Using r2SCAN in VASP, the formation energy of 12 crystals of space group C2/m is calculated one at a time until one comes to -0.51 eV/atom, within 0.07 eV/atom. Here is the mean nearest-neighbour distance of each candidate, as known from earlier calculations:

| candidate | mean nearest-neighbour distance (Å) |
|---|---|
| Al6CuRu2 | 2.5745 |
| CdPb3Te4 | 3.1452 |
| ZrTaC2 | 2.2478 |
| TaW6 | 2.7351 |
| LiAsSe2 | 2.4834 |
| Hf4Ti3N7 | 2.1687 |
| Li2ScSbS4 | 2.6330 |
| Sc5Al3N8 | 2.1364 |
| ZrHfNb2S8 | 2.4947 |
| Ti5VC6 | 2.1329 |
| Mg2GeSn2O8 | 1.9404 |
| ZrHf2GeO8 | 1.9740 |

The choice was guided by earlier results for crystals of space group C2/m, where those with a larger mean nearest-neighbour distance mostly had a higher formation energy. Starting with Mg2GeSn2O8, the result was -2.14 eV/atom. Since the result is below the target, I moved to a larger mean nearest-neighbour distance and took Al6CuRu2 (2.5745 Å), which gave -0.53 eV/atom. With -0.53 eV/atom, Al6CuRu2 meets the target of -0.51 eV/atom. In all, this took two runs.